At which biaxial strain in the (001) plane does GaIn2Sb3 (I-4m2) reach a mean nearest-neighbour distance of 2.8038 Å, within 0.0010 Å? This is answered with PET-OMat-S calculations in UPET. Only the settings 0, +1, +2 and +3 % are available for calculation.

A first calculation at 0 % gives 2.7939 Å.

The search has so far given a value that is too low. We used the fact that stretching a crystal usually moves its atoms apart to choose the next setting. That setting is +1 %. The result is 2.8033 Å. This result matches the target of 2.8038 Å within the tolerance. The search ends here, after two runs.